**Finding the pressure that gives BaCaW2O8 (I-4) a wanted lattice parameter c**

Question: at what pressure is the lattice parameter c of BaCaW2O8 (I-4) equal to 11.400 Å, within 0.040 Å? Method: r2SCAN calculations with the unnamed plane-wave code. Only the settings 0, 5, 10 and 15 GPa are available for runs.

At 5 GPa, the first result is 11.663 Å. The current value is too high. Since pressure usually shortens the lattice parameters, we choose 15 GPa, and the result is 11.144 Å. From the last two runs, a linear estimate puts the target at about 10.1 GPa. At 10 GPa, the nearest available setting, the result is 11.385 Å. That meets the target: 10 GPa gives 11.385 Å, after three runs.